The minimum direct gap across crystals that contain germanium and the choice of a candidate

In this protocol the minimum direct gap of 14 crystals that contain germanium is calculated one crystal after the other with PBEsol in VASP 6.6.1 until one of them reaches 1.24 eV within 0.10 eV. The starting point is the mean nearest-neighbour distance of the candidates, taken from earlier calculations and given in the following table.

| candidate | structure | mean nearest-neighbour distance (Å) |
|---|---|---|
| Al2GeO4 | spinel | 1.9745 |
| K2GeSnO4 | C2 | 2.0528 |
| Zr2SiGeO8 | Cm | 1.8144 |
| SiGe2 | I4_1/amd | 2.4024 |
| HfGe3O8 | P2/m | 1.9150 |
| HfTiGe2O8 | I-4 | 1.8275 |
| Ge2Se3S | C2 | 2.3064 |
| GeO2 | P6_322 | 1.7362 |
| Sc2ZnGeO6 | P-6m2 | 1.9246 |
| GePb2Te2S | P3m1 | 2.9575 |
| Si6GeSn | R3m | 2.4016 |
| TiGe2O6 | C2/c | 1.7608 |
| Ge4SnTe4Se | Cm | 2.7972 |
| GeSnC14 | P-4m2 | 1.6658 |

Among crystals that contain germanium, a larger mean nearest-neighbour distance has in earlier results mostly gone together with a smaller minimum direct gap. The search uses this to decide which candidate to try.

As the first candidate we take TiGe2O6. Its minimum direct gap comes out at 3.18 eV. To bring the value down toward the target, a crystal with a larger mean nearest-neighbour distance is chosen next: Si6GeSn, at 2.4016 Å, which gives 0.18 eV. From the last two results on a straight line, the target lies at about 2.1752 Å in mean nearest-neighbour distance. The run on K2GeSnO4 (2.0528 Å) gives 2.64 eV. The straight line through the last two results hits the target near 2.2513 Å in mean nearest-neighbour distance. Of the crystals left, Ge2Se3S is nearest, with 2.3064 Å. It comes out at 1.64 eV. In total, four runs were carried out, and the search ends without locating the wanted crystal. From the trend in the results and the guiding rule, its mean nearest-neighbour distance ought to lie between 2.3064 Å and 2.4016 Å, but the remaining candidates all fall outside this window. The nearest value found belongs to Ge2Se3S and amounts to 1.64 eV.